At which strain along [0001] under uniaxial stress does KNbO3 (R3m) have a volume per atom of 13.34 Å³, to within 0.01 Å³? Calculations with PBE in Quantum ESPRESSO 7.5 are used to answer this. At present, the calculations can be carried out at -0.5, 0, +0.5 and +1 % only.

A first run at 0 % comes out at 13.39 Å³. Our value at this stage is too high, and stretching a crystal usually gives it more volume. The next setting is therefore −0.5 %, with a result of 13.35 Å³. Here the result falls within the tolerance around the target 13.34 Å³, and the search ends.